The aim is to find the biaxial strain in the (110) plane at which ZrZnNi4 (F-43m) has a density of 8.502 g/cm³, to within 0.010 g/cm³. I use vdW-DF-cx in SIESTA 5.4.2. The settings I can compute are limited to -0.8, 0, +0.8 and +1.6 %.

I start at 0 % and obtain 8.664 g/cm³. The value so far is too high. Since stretching a crystal usually lowers its density, I moved to +0.8 %, which gives 8.581 g/cm³.

A straight line through the last two runs reaches the target at about +1.56 %. The nearest available setting is +1.6 %, which gives 8.499 g/cm³. This result lies within the tolerance of the target, and I stop after three runs.